# The minimum direct gap across crystals of the CdI2 type: looking for a given value

Which of 11 crystals of the CdI2 type has a minimum direct gap of 2.84 eV, within 0.20 eV? To find out, I calculated the minimum direct gap for one candidate at a time. I used G0W0@PBE in VASP 6.6.1. The structures used here come from an earlier relaxation with PBE+D3(BJ).

For all candidates, the mean atomic mass is already available. The following table lists it.

| candidate | mean atomic mass (u) |
|---|---|
| BaCl2 | 69.41 |
| CdCl2 | 61.10 |
| SiSe2 | 62.01 |
| MgF2 | 20.77 |
| MgI2 | 92.70 |
| MgBr2 | 61.37 |
| HfS2 | 80.87 |
| SiS2 | 30.74 |
| MgCl2 | 31.74 |
| BeCl2 | 26.64 |
| ZrS2 | 51.78 |

Among crystals of the CdI2 type, a higher mean atomic mass mostly goes with a smaller minimum direct gap. This is known from earlier results. It helps us choose the next candidate.

The first candidate is CdCl2. Its minimum direct gap comes out as 5.50 eV. The value lies above the target. A crystal with a higher mean atomic mass is therefore next. This is HfS2, at 80.87 u. The result is 2.72 eV. This crystal meets the target. No further candidates need to be checked.